The pressure is sought at which the lattice parameter c of LaNbSe4 (P-4m2) comes to 7.0142 Å, to within 0.0100 Å. Runs use PET-MAD-S 1.6 with UPET. Calculations are available only at 0, 1.5, 3 and 4.5 GPa.

Starting at 0 GPa, the run gives 7.2019 Å. The value so far is too high. Since pressure usually shortens the lattice parameters, the next run uses 3 GPa, which gives 7.0588 Å. The last two results, joined by a straight line, point to about 3.9 GPa. At 4.5 GPa, the nearest setting, the result is 7.0085 Å. This is within the tolerance of the target, and the search ends after three runs.